The question here is simple: which pressure gives Sn2SeS3 (Cm) a lattice parameter b of 3.680 Å, to within 0.004 Å? We answer it step by step with r2SCAN+rVV10 calculations in VASP. We are limited to a fixed set of settings here, namely 0, 1.5, 3 and 6 GPa, so no other values can be chosen.

We begin at 0 GPa, which gives 3.700 Å. So far the value is too high. Since pressure usually shortens the lattice parameters, the next setting to try is 3 GPa, which gives 3.661 Å. Fitting a straight line to the last two runs puts the target at about 1.5 GPa. Running at the nearest available setting, 1.5 GPa, we obtain 3.680 Å. The result is close enough to the target value of 3.680 Å, so no further runs are needed.